The question addressed is which of 13 crystals of space group P3m1 has a minimum direct gap of 2.023 eV, within 0.070 eV. The minimum direct gap is calculated one candidate at a time with HSE06 in PySCF 2.15.1. The crystal structures had been relaxed with PBE before these calculations were made. For all candidates, the mean atomic mass is known in advance. The values are given in the following table.

```
candidate  mean atomic mass (u)
In3AsP2                   80.22
Cd2PbSeS2                 95.85
AlGaInN3                  42.26
In3As2P                   87.55
HgCdTe2                  142.05
Si5Sn                     43.19
SiGe7                     67.06
AlGaInAs3                 72.72
AlIn2Sb3                 103.65
ZnCdHgSe3                102.55
Al2InN3                   35.13
In2CS                     68.43
B2PN                      16.65
```

For crystals of space group P3m1, it is known from earlier results that a higher mean atomic mass mostly goes with a smaller minimum direct gap. Candidates are chosen with this in mind.

A first calculation was made for SiGe7, giving 0.387 eV. The value is too low. The search moves to a lower mean atomic mass. For B2PN, with 16.65 u, the result is 1.953 eV. The target of 2.023 eV is met by this crystal, so the search is ended here.